Finding a crystal of the right ionisation energy among films that contain magnesium

Among 14 films that contain magnesium, we look for one whose ionisation energy is 5.49 eV, allowing 0.10 eV. Each candidate's ionisation energy is calculated in turn using PBE in GPAW.

We begin from the band gaps obtained in earlier calculations, shown for each candidate in the table that follows.

```
candidate,crystal structure,film,band gap (eV)
Mg2ZnSnO4(001),–,"9 Å, Sn at the surface",1.854
Mg2ZnTe2S(11-20),P3m1,4.3 Å,2.551
MgTe(110),zinc blende,9.2 Å,2.568
LiMgP(10-10),P-62m,5.7 Å,0.397
MgSiO3(100),C2/m,18.9 Å,4.449
MgF2(001),Pa-3,5.0 Å,5.688
Mg2ZnCdO4(11-20),P3m1,6.7 Å,1.732
MgCd2O3(10-10),P-3m1,5.6 Å,0.721
MgGeN2(11-20),P3m1,9.7 Å,0.706
MgZnTe2(11-20),P3m1,4.5 Å,2.761
MgZnSeS(11-20),P3m1,4.0 Å,3.101
MgBe2Pb2S5(100),C2/m,19.3 Å,0.480
Mg3Te2S(10-10),–,"12 Å, S at the surface",2.317
MgZnO2(11-20),R3m,9.8 Å,1.862
```

To decide which candidate to try, we rely on earlier results for films that contain magnesium, in which those with a larger band gap mostly also have a higher ionisation energy.

1. LiMgP(10-10) is calculated first, and its ionisation energy is 3.93 eV.
2. That is too low, so the next candidate should have a larger band gap: Mg2ZnTe2S(11-20), with 2.551 eV, which gives 5.81 eV.
3. On a straight line through the last two points, the target corresponds to a band gap of about 2.184 eV. We therefore take Mg3Te2S(10-10), whose band gap of 2.317 eV is the closest left, and obtain 5.68 eV.
4. That is too high, so the next candidate should have a smaller band gap: MgZnO2(11-20), with 1.862 eV, which gives 5.53 eV.

This crystal satisfies the target of 5.49 eV, which ends the search.